Our search covers 14 crystals that contain scandium. The target is a band gap of 1.55 eV with a tolerance of 0.10 eV. Each step is one calculation with RPBE in GPAW 26.7.0. The atomic positions and cell shapes had already been relaxed with PBE. The present calculations start from those structures.

Each candidate comes with a known mean atomic mass, as listed here.

```
candidate,mean atomic mass (u)
Sc2Ge3Te3Se3 (C2/m),84.32
Y2ScInN4 (Pmmm),49.20
Sc2AlBiO6 (R3),42.19
Sr2ScBiO6 (P4/mmm),52.52
ScAlGaInN4 (Cm),39.06
Sc2GeTe2Se2 (Imm2),82.24
ScInSiGeO7 (P1),33.86
ScTaInC (P3m1),88.18
ScGaIn2O6 (R3),44.03
ScInSi2O7 (C2),29.81
ScIn3Fe2S8 (R-3m),54.11
Sc3Al3Ga2N8 (P3m1),29.21
ScAlN2 (I4_1/amd),24.99
Sc2AlN3 (Immm),26.49
```

Among crystals that contain scandium, a higher mean atomic mass has mostly gone with a smaller band gap in earlier results. This helps us decide which candidate to try.

First in line is Sc2AlBiO6. The calculated band gap is 2.62 eV. Too high. To bring the value down, we move to a higher mean atomic mass. The next candidate is ScIn3Fe2S8 with 54.11 u, and it gives 0.00 eV. A straight line through the last two results puts the target at a mean atomic mass of about 47.06 u. Of the crystals left, Y2ScInN4 comes nearest, with 49.20 u. It gives 0.73 eV. A linear estimate from the last two results points to a mean atomic mass of about 43.68 u. Among the remaining crystals, ScGaIn2O6 is closest at 44.03 u, and it yields 2.36 eV. The search ends here without a match. Judging by the results so far and the rule that guided the search, the wanted crystal should have a mean atomic mass between 44.03 u and 49.20 u. None of the untried candidates falls in that range. The closest result came from ScGaIn2O6, at 2.36 eV.